The volume per atom of W (bcc) is to be brought to 14.6 Å³, with a tolerance of 0.2 Å³, by varying the share of W replaced by Mn. All values are obtained from PBEsol calculations in VASP. Only a limited set of settings is available for the calculations, namely 0, 25, 50 and 75 %.

A first run is made at 75 %, and a value of 12.1 Å³ is obtained.

A result that is too low was obtained at the extreme setting used first. Hence only the settings on the remaining side need be considered. With 50 %, the value 13.1 Å³ is found.

The change was in the right direction but too small. A run at 25 %, further along, yields 14.5 Å³.

The result agrees with the target within the tolerance, so the search is stopped after three runs.

A summary of all runs is given in the following table, arranged in the order in which they were made.

| share replaced (%) | volume per atom (Å³) |
|---|---|
| 75 | 12.1 |
| 50 | 13.1 |
| 25 | 14.5 |